The search covers 13 crystals of space group I4/mmm. The target is a maximum zone-centre phonon frequency without LO shift of 140 cm⁻¹ with a tolerance of 20 cm⁻¹, and each candidate is calculated singly with PBEsol in the unnamed code.

For each candidate, earlier calculations provide the volume per atom. They are summarised below.

<table>
<tr><th>candidate</th><th>volume per atom (Å³)</th></tr>
<tr><td>BaMn2Si2</td><td>19.3</td></tr>
<tr><td>Ti4CN3</td><td>9.4</td></tr>
<tr><td>Zn2Sn3S5</td><td>21.1</td></tr>
<tr><td>AlCu8</td><td>11.6</td></tr>
<tr><td>ZrPd7As2</td><td>16.1</td></tr>
<tr><td>TiNb2CN2</td><td>10.4</td></tr>
<tr><td>Ti2Pd</td><td>15.5</td></tr>
<tr><td>Ge2SnSe3</td><td>23.2</td></tr>
<tr><td>ThPt2Si2</td><td>17.6</td></tr>
<tr><td>PdPt3</td><td>14.9</td></tr>
<tr><td>Sc3InN4</td><td>11.5</td></tr>
<tr><td>Pt2Mo</td><td>15.2</td></tr>
<tr><td>Ti8Cr</td><td>15.9</td></tr>
</table>

Among crystals of space group I4/mmm, a larger volume per atom mostly goes with a smaller value of the maximum zone-centre phonon frequency without LO shift, according to earlier results. The search uses this relation.

The first candidate is Pt2Mo. Its maximum zone-centre phonon frequency without LO shift comes out as 173 cm⁻¹. The result is above the target. Moving to a larger volume per atom leads to Ti8Cr, whose volume per atom is 15.9 Å³. The calculation gives 255 cm⁻¹. The result for Ti8Cr moved away from the target, against the rule of thumb. The volume per atom is therefore not all that counts. The search goes on. Since the result is too high, a candidate with a larger volume per atom is chosen. BaMn2Si2 has a volume per atom of 19.3 Å³ and gives 377 cm⁻¹. Contrary to the expected trend, BaMn2Si2 takes the value further from the target. This shows that the volume per atom is not the only factor. The search continues. Since the result is too high, a candidate with a larger volume per atom is chosen. Ge2SnSe3 has a volume per atom of 23.2 Å³ and gives 142 cm⁻¹. At 142 cm⁻¹, the value for Ge2SnSe3 is close enough to 140 cm⁻¹. The search is complete after four runs.